Among 12 crystals of space group P4/mmm that contain oxygen, one with a volume per atom of 16.9 Å³, within 0.3 Å³, is sought. Each candidate gets its own PBEsol calculation in VASP. Known mean atomic mass of each candidate:

```
candidate      mean atomic mass (u)
In8Te3SO8                      73.1
FeCoO2                         36.7
Ba2Ca2ZnPd3O8                  54.2
LuSc2BiO6                      57.0
Mg5HgO6                        34.8
Lu2MgSnO6                      58.9
Ba2ZrSnO6                      58.1
La2CrSnO6                      54.5
InAgO                          79.6
Sr2SnPbO6                      59.7
CsGaRu2O6                      50.1
Li6BrClO2                      18.9
```

Earlier results for crystals of space group P4/mmm that contain oxygen show that those with a higher mean atomic mass mostly have a larger volume per atom. This guides the choice.

The first candidate is Sr2SnPbO6. Its volume per atom comes out as 14.3 Å³. Since the value is too low, InAgO is tried next for its higher mean atomic mass of 79.6 u. It gives 17.0 Å³. The search ends here, with this crystal as the answer.